Which value of the strain along [010] under uniaxial stress gives MoB (Cmcm) the wanted uniaxial stress

This section finds the strain along [010] under uniaxial stress that gives MoB (Cmcm) a uniaxial stress of 2.917 GPa, within 0.500 GPa. All runs used PET-MAD-S 1.6 as implemented in UPET. Only -1.6, -0.8, +0.8 and +1.6 % are available as settings for the runs.

Starting at −1.6 %, we obtain −5.479 GPa. It is known that more stretching needs more tensile stress. The result so far was too low, so the next setting was −0.8 %. This gave −2.578 GPa.

A straight line through the last two runs points to about +0.72 %. The run at +0.8 %, the nearest setting, gives 2.569 GPa. This lies within the tolerance, which ends the search after three runs.